We searched 12 films with (110) faces that contain chlorine for one with an electron affinity of 1.13 eV, within 0.09 eV. Each candidate was calculated in turn with r2SCAN in VASP 6.6.1.

The candidates and their mean nearest-neighbour distance, taken from earlier calculations, are given below.

```
candidate,crystal structure,film,mean nearest-neighbour distance (Å)
Rb2ICl(110),P4/mmm,5.8 Å,3.391
KCl(110),CsCl type,10.6 Å,3.233
TlCl(110),rock salt,11.2 Å,3.102
Cs2SnCl6(110),Fm-3m,14.6 Å,2.711
Na3BrCl2(110),I4/mmm,11.4 Å,2.788
CaBrCl(110),P2/m,14.2 Å,2.754
SrCl2(110),fluorite,22.0 Å,2.986
Cs2NaInCl6(110),Fm-3m,7.4 Å,2.742
SrCaPCl(110),P4/mmm,15.2 Å,2.879
LiCl(110),rock salt,3.6 Å,2.293
CsTlICl(110),P4mm,6.8 Å,3.117
CuCl(110),zinc blende,7.5 Å,2.221
```

The choice of candidates followed a trend from earlier results for films with (110) faces that contain chlorine. In these, the electron affinity mostly falls as the mean nearest-neighbour distance rises. We began with Cs2SnCl6(110), which gives 4.29 eV. The value is too high. The next candidate, Rb2ICl(110), has a larger mean nearest-neighbour distance of 3.391 Å and gives 1.13 eV. Its value matches 1.13 eV within the tolerance, so this crystal is the one we looked for.